Goal: find, among 9 copper-doped crystals that contain antimony, a crystal with a change in volume per atom of −2.038 %, within 0.090 %. We run PET-OMat-S in UPET on one candidate at a time.

Earlier calculations give us the distance to the site's neighbours for each candidate, listed here:

```
candidate,crystal structure,defect,mean distance to neighbours (Å)
RuSb2,Pnnm,"Cu-doped, cell of 24 atoms",2.691
LuNiSb,half-Heusler,"Cu-doped, cell of 24 atoms",2.752
CaZn2Sb2,P-3m1,"Cu-doped, cell of 30 atoms",2.707
MgTiNi2Sb2,I-42d,"Cu-doped, cell of 24 atoms",2.643
NaZnSb,P4/nmm,"Cu-doped, cell of 24 atoms",2.761
Mg3Sb2,P-3m1,"Cu-doped, −1.5% biaxial strain in the (0001) plane, cell of 45 atoms",2.710
NiSbS,P2_13,"Cu-doped, cell of 24 atoms",2.550
MnNiSb,half-Heusler,"Cu-doped, cell of 24 atoms",2.617
PtSb2,Pa-3,"Cu-doped, cell of 24 atoms",2.702
```

In copper-doped crystals that contain antimony, the trend from earlier results is that the change in volume per atom is mostly smaller where the distance to the site's neighbours is larger. We'll let that guide the choice. Starting with Cu-doped CaZn2Sb2, the result is −0.953 %. Since the result is above the target, we pick Cu-doped NaZnSb with its larger distance to the site's neighbours of 2.761 Å. That gives −1.994 %. This crystal fits, and the search ends after two runs.